Which of 14 crystals of three elements has a maximum zone-centre phonon frequency without LO shift of 223.38 cm⁻¹, within 20.00 cm⁻¹? We calculate the maximum zone-centre phonon frequency without LO shift with SevenNet-0 in SevenNet, one candidate after another. The mean atomic mass of each candidate is already known and appears in the following table.

| candidate | mean atomic mass (u) |
|---|---|
| GaInO3 (R-3c) | 47 |
| Fe2CoNi (Pmm2) | 57 |
| Ti2CrN3 (Immm) | 32 |
| GaIn2Sb3 (Imm2) | 111 |
| ScAlO3 (R3m) | 24 |
| Sc2TeSe2 (I-4m2) | 75 |
| V2GeC (R3m) | 47 |
| Hg4Se3S (Pm) | 134 |
| ZrHf5C2 (C2) | 126 |
| Ru8SiGe3 (P-6m2) | 88 |
| AgAu2Sn3 (R-3c) | 143 |
| GaAuO3 (C2/c) | 63 |
| Al8CoCu3 (C2) | 39 |
| GaCuO2 (R3m) | 41 |

Among crystals of three elements, a higher mean atomic mass mostly goes with a lower maximum zone-centre phonon frequency without LO shift, according to earlier results. The search uses this to pick the next candidate. The first candidate is GaAuO3, and its maximum zone-centre phonon frequency without LO shift comes out as 593.02 cm⁻¹. The value exceeds the target, so we move to AgAu2Sn3, whose mean atomic mass of 143 u is higher. It gives 128.68 cm⁻¹. A straight line through the last two results puts the target at a mean atomic mass of about 127 u. Of the remaining candidates, ZrHf5C2 comes closest, with 126 u, and gives 621.19 cm⁻¹. The last two results, joined by a straight line, point to a mean atomic mass of about 140 u. Among the candidates left, Hg4Se3S with 134 u is nearest, and its result is 223.35 cm⁻¹. The value lies within the tolerance, so this is the crystal in question and no further candidates need checking.